This section traces a search for the biaxial strain in the (0001) plane at which the effective hole mass of MoSeS (R3m) equals 0.92 mₑ, within 0.01 mₑ, based on PBE+D3(BJ) calculations performed in VASP. No settings other than -2, -1, 0, +1 and +2 % were considered in the runs.

The first run, at 0 %, gives 0.77 mₑ.

As the result is too low and the direction of change is not yet known, a second calculation at −2 % follows, giving 0.92 mₑ. That result is close enough to the target, so no further runs are needed. In total the search took two runs.